# A target maximum zone-centre phonon frequency without LO shift among crystals of three elements

Which of 10 crystals of three elements has a maximum zone-centre phonon frequency without LO shift of 3121.53 cm⁻¹, within 100.00 cm⁻¹? The maximum zone-centre phonon frequency without LO shift is calculated for one candidate at a time with HSE06+D3 in VASP.

Known values of mean atomic mass for all candidates:

| candidate | mean atomic mass (u) |
|---|---|
| AgCN (R3m) | 45 |
| MgAl2Se4 (R-3m) | 56 |
| H3CF (P2_1/c) | 7 |
| MgSc2Se4 (R-3m) | 61 |
| Al2Cd2Se5 (P-3m1) | 75 |
| GaInS3 (Cmc2_1) | 56 |
| ZnH6C2 (P2_1/c) | 11 |
| Zr3SeS5 (R3) | 57 |
| Mg2Al2Se5 (P-3m1) | 55 |
| CuCN (R3m) | 30 |

In earlier results on crystals of three elements, the maximum zone-centre phonon frequency without LO shift was mostly lower for those with a higher mean atomic mass. This trend guides the choice.

1. Zr3SeS5 is calculated first and gives 334.44 cm⁻¹.
2. The result lies below the target. A crystal with a lower mean atomic mass comes next, ZnH6C2 (11 u), and gives 3122.61 cm⁻¹.

That matches the target of 3121.53 cm⁻¹, and the search among the crystals stops here.